The aim was to find the strain along [11-20] under uniaxial stress at which Li2TaNbO6 (R-3) has a density of 5.98 g/cm³, to within 0.01 g/cm³, using PET-MAD-S 1.6 calculations in UPET 0.3.1. The available runs are restricted to -3, -1.5, 0, +1.5 and +3 %, and intermediate settings were not computed.

The search began at 0 %, where the value is 6.03 g/cm³. So far the result is too high. Because stretching a crystal usually lowers its density, the search continued with +3 % and obtained 5.93 g/cm³. A linear estimate from the last two runs points to about +1.5 %. We used +1.5 %, as near to this as possible, and found 5.98 g/cm³. With this the target of 5.98 g/cm³ is met within the tolerance, and the search is complete.

A complete list of these runs, in the order in which they were made, is given in the table that follows.

```
strain (%)  density (g/cm³)
0                      6.03
3                      5.93
1.5                    5.98
```